The search covers 8 sheets that contain platinum and seeks an ionisation energy of 5.7 eV, within 0.1 eV, using PW91 in SIESTA for one candidate after another.

For each candidate, the mean nearest-neighbour distance is already known from earlier calculations:

```
candidate  mean nearest-neighbour distance (Å)
PtSnSe4                                   2.59
ZrTiPtS6                                  2.46
HfPt2S6                                   2.44
ZrHfPtS6                                  2.48
PtO2                                      2.05
PtS2                                      2.42
PtTe2                                     2.74
PtSe2                                     2.56
```

For sheets that contain platinum, earlier results link a larger mean nearest-neighbour distance to a lower ionisation energy in most cases. The choice of the next candidate follows this trend.

The first candidate is PtS2. Its ionisation energy is 6.4 eV.

Too high. A candidate with a larger mean nearest-neighbour distance follows, namely PtSe2 at 2.56 Å, and yields 5.7 eV.

This crystal is the one the search looks for, so the search stops here.